The question is which of 12 crystals of space group P6_3/mmc has a formation energy within 0.10 eV/atom of -2.37 eV/atom. HSE06 calculations in VASP are done for one candidate at a time. For each candidate, the mean nearest-neighbour distance is already known from earlier calculations and is shown in the table.

<table>
<tr><th>candidate</th><th>mean nearest-neighbour distance (Å)</th></tr>
<tr><td>SiO2</td><td>1.6013</td></tr>
<tr><td>NaBeSb</td><td>2.7085</td></tr>
<tr><td>NaBeBi</td><td>2.7725</td></tr>
<tr><td>LiTaO2</td><td>2.1138</td></tr>
<tr><td>TiO2</td><td>1.8010</td></tr>
<tr><td>LaCuO2</td><td>1.9711</td></tr>
<tr><td>YAgO2</td><td>2.1142</td></tr>
<tr><td>NaTaO2</td><td>2.1874</td></tr>
<tr><td>NaBeAs</td><td>2.5101</td></tr>
<tr><td>YCuO2</td><td>1.9383</td></tr>
<tr><td>LiLaO2</td><td>1.9421</td></tr>
<tr><td>NaBeP</td><td>2.4282</td></tr>
</table>

Earlier results for crystals of space group P6_3/mmc show that those with a larger mean nearest-neighbour distance mostly have a higher formation energy. This was used to guide the choice. The first calculation is for NaBeBi and gives -0.08 eV/atom. Too high a value calls for a smaller mean nearest-neighbour distance. The next candidate, LiTaO2 with 2.1138 Å, gives -2.50 eV/atom. A straight line through the last two results puts the target at a mean nearest-neighbour distance of about 2.1492 Å. Of the crystals left, YAgO2 comes nearest, at 2.1142 Å, and gives -2.43 eV/atom. Since the result agrees with -2.37 eV/atom, this crystal is the one that was looked for.